You want to know which of 11 crystals of four elements comes to an effective hole mass of 1.400 mₑ, give or take 0.060 mₑ. I work through them one at a time with r2SCAN in VASP 6.6.1.

From earlier calculations, the candidates have the following values of minimum direct gap.

| candidate | minimum direct gap (eV) |
|---|---|
| Mg3ZnSi2O8 (R-3m) | 4.55 |
| NaLaZr2O6 (Pmma) | 4.20 |
| ZnCd2SeS2 (Imm2) | 1.58 |
| NaAlHg2S4 (I-42m) | 1.46 |
| YSc2GaN4 (Cmmm) | 0.90 |
| KAs4ClO6 (P6/mmm) | 4.00 |
| Zn4Te2SeS (Pmm2) | 1.44 |
| AlIn2AsP2 (I-4m2) | 1.36 |
| Mg4HfTiS8 (P222_1) | 1.40 |
| NaCNO (R3m) | 5.18 |
| Zn2CdHgS4 (Cm) | 1.29 |

I let earlier results for crystals of four elements guide the choice. In those, the effective hole mass is mostly larger where the minimum direct gap is larger.

YSc2GaN4 goes first, at 0.401 mₑ. Too low, so I move to a larger minimum direct gap. NaLaZr2O6 has 4.20 eV and comes out at 1.845 mₑ. Too high, so I move to a smaller minimum direct gap. KAs4ClO6 has 4.00 eV and comes out at 1.340 mₑ. It falls within the tolerance, so this crystal is the one, found after three runs.